## Locating the biaxial strain in the (001) plane that yields a desired strain normal to the plane for PtMo3 (Pm-3n)

At which biaxial strain in the (001) plane does the strain normal to the plane of PtMo3 (Pm-3n) reach -0.63 %, within 0.10 %? We answer this with PBEsol calculations in GPAW 26.7.0. Only the settings -2, -1, +1 and +2 % are admissible for the calculations.

A first calculation at -1 % returns 0.67 %. +1 % is chosen next because the value is too high and a crystal that is stretched in a plane usually gets thinner across it. This run gives -0.64 %. The result is close enough to the target of -0.63 %, so no further runs are needed.